For ZrTi4N5 (Immm), a lattice parameter a of 3.018 Å is wanted, with a tolerance of 0.001 Å. The pressure is changed from run to run, and the lattice parameter a is calculated each time with PBEsol in VASP. Runs are restricted to a fixed set of settings, namely 0, 1.5, 3 and 6 GPa.

A value of 3.024 Å is found in the first run, which is made at 0 GPa. The result obtained so far is too high. This can be corrected by using the fact that pressure usually shortens the lattice parameters. On that basis 3 GPa is chosen, giving 3.014 Å.

If a straight line is drawn through the last two results, the target is reached at about 1.8 GPa. The run is made at the nearest available setting, 1.5 GPa, and gives 3.019 Å. At 1.5 GPa, 3.019 Å is obtained, which is close enough to 3.018 Å. In total, three runs were needed.